## Band gap as a selection criterion for crystals of 5 elements

From a set of 12 crystals of 5 elements, a crystal with a band gap of 5.680 eV, allowing a deviation of 0.200 eV, is to be found. Each candidate is calculated individually in GPAW 26.7.0 at the PBE0@PBE level. These calculations were performed on structures that had already been relaxed at the r2SCAN level.

Known values of the mean atomic mass for the candidates are collected in the table below.

```
candidate,mean atomic mass (u)
Al2Ga2SbAs2P (Ama2),62.0
BaSr2Hf4PbO12 (I4/mmm),71.3
MgHfCdGeO6 (R3),48.4
AlGa3InSb4As (Cm),91.3
Si3GeSeN4O (P1),30.8
Mg2ZnCdHg2Te6 (Pmm2),116.1
Cs2Sn2IBr4Cl (P4/mmm),98.5
BaSrZrSnO6 (F-43m),53.1
KPTeH2O3 (Cm),31.0
AlGaIn2As2P2 (Fmm2),67.3
MgCd4HgSeS5 (Cm),76.2
BaSrHfSnO6 (F-43m),61.8
```

The choice of candidates is guided by earlier results for crystals of 5 elements, in which a higher mean atomic mass mostly goes with a smaller band gap.

A first calculation is made for AlGaIn2As2P2, yielding 2.041 eV. A lower mean atomic mass is sought in the next candidate because the last result lies below the target. This leads to Si3GeSeN4O, with 30.8 u, which gives 5.680 eV. The target is thereby met within the tolerance, and this crystal is taken as the one looked for.